## Tuning the volume per atom of Fe6Co (C2/m) by biaxial strain in the (001) plane

Target: a volume per atom of 11.341 Å³ for Fe6Co (C2/m), within 0.020 Å³. The setting varied is biaxial strain in the (001) plane, and the volume per atom is calculated with PET-OMat-S using UPET. Runs are available only at -0.8, 0, +0.8 and +1.6 %.

The first run, at 0 %, gives 11.480 Å³.

At this stage the value is too high. Given that stretching a crystal usually gives it more volume, -0.8 % is the setting to try. It returns 11.347 Å³.

The result meets the target (11.341 Å³) within tolerance. Search complete.